The aim is to find the share of S replaced by O that brings the lattice parameter a of W3MoS8 (Imm2) to 3.1768 Å, with a tolerance of 0.0200 Å. Runs were done with PET-MAD-S 1.6+D3(BJ) in UPET. Calculations can be carried out at 0, 25, 50, 75 and 100 % only.

At 100 %, a value of 2.8012 Å is obtained.
75 % was taken next, giving 2.8937 Å. This follows because the first run, made at an extreme setting, was too low, so only settings on one side were left.
Moving in the same direction, a run at 25 % was made, since the last step did not go far enough. It yields 3.0877 Å.
A linear estimate from the last two runs puts the target at about 2 %. The closest setting available, 0 %, was used and gives 3.1774 Å.
This meets the target: at 0 %, 3.1774 Å is obtained, after four runs in total.